## Minimum direct gap as a selection criterion for films with (100) faces that contain oxygen

Problem: from 12 films with (100) faces that contain oxygen, find a crystal with a minimum direct gap of 3.068 eV (tolerance 0.100 eV). The minimum direct gap is computed with PBEsol in the unnamed plane-wave code for one candidate at a time.

Earlier calculations have already determined the mean nearest-neighbour distance of each candidate. These values are listed here.

| candidate | crystal structure | film | mean nearest-neighbour distance (Å) |
|---|---|---|---|
| CaSO4(100) | Cmcm | 3.5 Å | 1.632 |
| LaTaSiGeO8(100) | I-4m2 | 6.9 Å | 1.781 |
| Zr3S2O4(100) | – | 8 Å, S at the surface | 2.123 |
| Ca4Bi2O(100) | I4/mmm | 9.4 Å | 2.669 |
| Li2MgZrO4(100) | I-4m2 | 4.2 Å | 2.044 |
| CaCu2O3(100) | Pmmn | 8.1 Å | 1.902 |
| Ba2ZrO4(100) | I4/mmm | 10.4 Å | 2.221 |
| Zn2GaNO2(100) | Cmc2_1 | 4.8 Å | 1.897 |
| Al2In2S5O(100) | C2 | 13.6 Å | 2.216 |
| TeO2(100) | P4_12_12 | 7.3 Å | 1.894 |
| Li3SbO4(100) | I4/mmm | 6.2 Å | 1.983 |
| SrO2(100) | – | 10 Å, O at the surface | 1.806 |

For films with (100) faces that contain oxygen, earlier results suggest that a larger mean nearest-neighbour distance usually comes with a smaller minimum direct gap, so the choice follows that trend.

We start with Ba2ZrO4(100), which gives 2.912 eV.

The value is too low. Moving to a smaller mean nearest-neighbour distance, we calculate Al2In2S5O(100), whose mean nearest-neighbour distance is 2.216 Å, and obtain 0.937 eV.

Against the rule of thumb, Al2In2S5O(100) lies further from the target than the previous candidate. Factors other than the mean nearest-neighbour distance also play a part. The search continues. A candidate with a smaller mean nearest-neighbour distance should bring the value up. The next one is SrO2(100), whose mean nearest-neighbour distance is 1.806 Å, and it gives 2.543 eV.

A straight line through the last two results puts the target at a mean nearest-neighbour distance of about 1.672 Å. Of the remaining candidates, CaSO4(100) comes nearest (1.632 Å) and gives 5.224 eV.

Linear estimate from the last two results: the target should lie at a mean nearest-neighbour distance near 1.772 Å. The closest remaining candidate is LaTaSiGeO8(100), with 1.781 Å. Its result is 3.087 eV.

Since this value is within the tolerance of the target, the crystal is the one sought, found after five runs.